Which of these 14 films that contain cadmium has an ionisation energy of 6.352 eV, within 0.040 eV? I calculated the ionisation energy one candidate at a time with SCAN in VASP 6.6.1. These runs start from structures that PBE had already relaxed. The table lists the band gap of each candidate, known from previous calculations.

\begin{tabular}{lrrr}
\hline
candidate & crystal structure & film & band gap (eV) \\
\hline
Cd2SeS(10-10) & – & 8 Å, S at the surface & 1.813 \\
Cd5Te4S(11-20) & R3m & 6.9 Å & 1.701 \\
CdSe(10-10) & – & 8 Å, Se at the surface & 1.626 \\
Cd3Te2Se(10-10) & – & 12 Å, Se at the surface & 1.346 \\
CdTe(10-10) & – & 12 Å, Te at the surface & 1.425 \\
Cd6Te5Se(10-10) & P31m & 13.9 Å & 1.485 \\
ZnCdBrN(11-20) & R3m & 3.5 Å & 0.517 \\
CdHgTeSe(11-20) & R3m & 4.6 Å & 1.733 \\
BeCd2Se2S(010) & Imm2 & 12.3 Å & 1.715 \\
Zn2Cd3TeSe4(010) & Cm & 6.5 Å & 1.861 \\
Cd2P3Cl(001) & C2/c & 11.3 Å & 0.230 \\
Mg2ZnCdO4(11-20) & P3m1 & 6.7 Å & 1.933 \\
MgCdSe2(11-20) & P3m1 & 8.6 Å & 2.442 \\
CdS(10-10) & wurtzite & 18.2 Å & 1.612 \\
\hline
\end{tabular}

Earlier results for films that contain cadmium show that those with a larger band gap mostly have a higher ionisation energy as well. That guides which candidate to try. Candidate 1 is CdS(10-10), with an ionisation energy of 6.244 eV. The result is below the target, so the next candidate should have a larger band gap. CdHgTeSe(11-20) has 1.733 eV and comes out at 5.569 eV. With CdHgTeSe(11-20), the result moved off target despite its band gap. The search goes on. Since the result is too low, the next candidate should have a larger band gap. We take Mg2ZnCdO4(11-20) (1.933 eV) and get 5.956 eV. That's too low, so next is a crystal with a larger band gap: MgCdSe2(11-20), at 2.442 eV. It gives 6.375 eV. So this crystal is the one, and no further candidates need checking.